This section looks for the biaxial strain in the (0001) plane that gives Ga3SbAs2 (P3m1) a mean nearest-neighbour distance of 2.5112 Å, allowing a tolerance of 0.0010 Å. The calculations were carried out with PBE in VASP. The calculations were limited to the settings -2, -1, 0, +1 and +2 %. Any answer therefore refers to one of these values rather than to a point in between.

The first run, at 0 %, gives 2.5177 Å.

It is known that stretching a crystal usually moves its atoms apart. As the result up to this point was too high, this pointed towards -1 %, which gave 2.5112 Å. The result is within the tolerance of the target, so the search finished after two runs.